Using PBEsol in VASP 6.6.1, candidates from 11 crystals of space group C2/m are calculated one after another until one has a band gap of 0.541 eV, within 0.090 eV. The table lists the mean nearest-neighbour distance of every candidate, taken from earlier calculations.

```
candidate   mean nearest-neighbour distance (Å)
Ta3Nb4C7                                 2.2150
NbW2Mo3                                  2.7269
Rb4PdPtC4                                2.1530
Nb3Mo5                                   2.7224
Fe2Ni                                    2.3905
VInO4                                    1.7728
Ru3OsP8                                  2.2715
La4GaAgO8                                2.1291
Hf3GeO8                                  1.9747
CsSrFe4As4                               2.4942
Li2YBiS4                                 2.7030
```

The choice is guided by earlier results for crystals of space group C2/m: where the mean nearest-neighbour distance is larger, the band gap is mostly smaller.

1. First: Rb4PdPtC4, with a band gap of 1.282 eV.
2. Too high, so next is Ru3OsP8, with its larger mean nearest-neighbour distance (2.2715 Å). It comes out at 0.550 eV.

This is the crystal the search was for, and no further candidate is checked.